**Solution sheet: minimum direct gap of crystals that contain arsenic**

Among 8 crystals that contain arsenic, which one has a minimum direct gap of 2.20 eV, within 0.07 eV? Calculations with vdW-DF2 in SIESTA 5.4.2 check one candidate at a time. Relaxation of the structures was done earlier, with PBE. The candidates and their known mean atomic mass are listed here.

| candidate | structure | mean atomic mass (u) |
|---|---|---|
| Al3GaSbAs2P | Amm2 | 56.66 |
| Al3BSbAs2P | Amm2 | 49.29 |
| Zn3As2O8 | C2/c | 36.46 |
| Ga5As2P3 | R3m | 59.14 |
| Al5As3P2 | R3m | 42.16 |
| Al2GaBAs4 | Pm | 54.27 |
| ZnAs | Pbca | 70.15 |
| Al3InSbAs2P | Amm2 | 62.29 |

Among crystals that contain arsenic, earlier results link mean atomic mass and minimum direct gap. A higher mean atomic mass mostly means a smaller minimum direct gap. We pick candidates on that basis.

The calculation for Al3GaSbAs2P comes first. It gives a minimum direct gap of 0.82 eV.

That is too low. So a crystal with a lower mean atomic mass is next: Zn3As2O8, with 36.46 u. It gives 2.25 eV.

The result meets 2.20 eV. This is the crystal we sought, found after two runs.